**Finding the strain along [001] under uniaxial stress at which Zn2SiGeN4 (Pc) reaches a target transverse strain**

The task is to tune the strain along [001] under uniaxial stress for Zn2SiGeN4 (Pc) until its transverse strain is -0.56 %, give or take 0.06 %. Each run is a PET-MAD-S 1.6 calculation in UPET. Runs are possible only at -2.4, -1.2, +1.2 and +2.4 %.

First run: +1.2 %. Result: -0.27 %. The current result is too high. We know that a crystal that is stretched in one direction usually shrinks across it. So we move to +2.4 %. The result there is -0.54 %. The result lies within the tolerance, so the search is over.